Which biaxial strain in the (001) plane gives InTe (C2/m) the wanted minimum optical phonon frequency

We searched for the biaxial strain in the (001) plane that gave InTe (C2/m) a minimum optical phonon frequency of 50.34 cm⁻¹, within 0.40 cm⁻¹. The calculations used PBE+D3(BJ) in VASP. The available settings were -4.5, -3, -1.5 and 0 %. No others could be used.

The first run was at 0 %. It gave 42.04 cm⁻¹. The first run sat at the edge of the available settings, and its value came out too low. That left one side to search. -3 % came next and gave 48.38 cm⁻¹.

A linear estimate put the target at about -3.9 %. The next run used -4.5 %, the nearest setting. Result: 50.10 cm⁻¹. The target was 50.34 cm⁻¹, and this result fell within the tolerance. The search ended.